Exercise: which of 16 crystals that contain silicon has a formation energy of −2.15 eV/atom, within 0.10 eV/atom? The formation energy is calculated with MACE-MPA-0 in MACE, one candidate at a time. Start from volume per atom, known for each candidate from earlier calculations.

```
candidate      structure  volume per atom (Å³)
ZrHf2SiO8          I-4m2                 12.32
Li2ZrSiO5         P4/nmm                 11.25
SiO2               I-4m2                 21.44
HfSiSnO6          P222_1                 20.25
HfSi2Ge4SnO16         Cm                  9.95
BaSiSO2           P4/mmm                 15.07
SiPb               I-4m2                 24.68
Cu4SiSnTe6            Cm                 28.12
CoNi2PtSi4            Pm                 12.80
NiAuPd2Si4            Pm                 14.63
Si4Ge5Sn            Imm2                 22.97
Zr2TiSiO8           Cmmm                 11.24
Ti3WSi4               Pm                 14.42
Si4GeSn2CO16          C2                 14.96
TaPdSi             P-62m                 14.95
Cu4SiSnO8           P2/m                 10.65
```

Use the trend found earlier for crystals that contain silicon: a larger volume per atom mostly means a higher formation energy.

The first candidate is TaPdSi, with a formation energy of −0.57 eV/atom. To bring the value down, we choose a smaller volume per atom. HfSi2Ge4SnO16 has 9.95 Å³ and gives −2.21 eV/atom. Its value matches −2.15 eV/atom within the tolerance, so this is the crystal looked for.